Target: a mean nearest-neighbour distance of 2.457 Å, within 0.001 Å, for MnFe3 (P4/mmm). Setting varied: biaxial strain in the (110) plane. Method: PBE in VASP 6.6.1. The accessible settings are limited to -2, -1, 0, +1 and +2 %.

A first calculation at -2 % returns 2.432 Å. So far the result is too low. Because stretching a crystal usually moves its atoms apart, the search moves to 0 %. The result there is 2.442 Å. A straight line through the two latest results meets the target near +3.0 %, so the next run uses +2 % and gives 2.457 Å. This matches the target within the tolerance. The search ends here, after three runs.